We want to find the biaxial strain in the (001) plane at which Fe3RhN (Pm-3m) has a density of 8.153 g/cm³, to within 0.009 g/cm³, using MACE-MPA-0 in MACE. Runs are only possible at the following settings: -1, -0.5, 0, +0.5 and +1 %.

The first run, at 0 %, gives 8.239 g/cm³.

Our current value is too high. Physics points the way here: stretching a crystal usually lowers its density. Following that, we moved to +1 % and obtained 8.151 g/cm³.

That is close enough to the target of 8.153 g/cm³, and no further runs are needed.

An interpolation between the runs places the exact value of 8.153 g/cm³ at about +0.977 %.